Matching a target Fermi velocity in ReW3 (Immm) by varying the strain along [010] under uniaxial stress

The target is a Fermi velocity of 6.54 ×10⁵ m/s for ReW3 (Immm), to within 0.01 ×10⁵ m/s. Runs with r2SCAN in VASP at different values of the strain along [010] under uniaxial stress are used to locate it. We were able to run the calculations at -1.6, -0.8, 0, +0.8 and +1.6 %, and at no other settings.

Starting at 0 %, we obtain 6.48 ×10⁵ m/s. The first value is too low. A run at -1.6 % is needed to establish the direction, and it gives 6.54 ×10⁵ m/s. This is within the tolerance, and the search ends with two runs in total.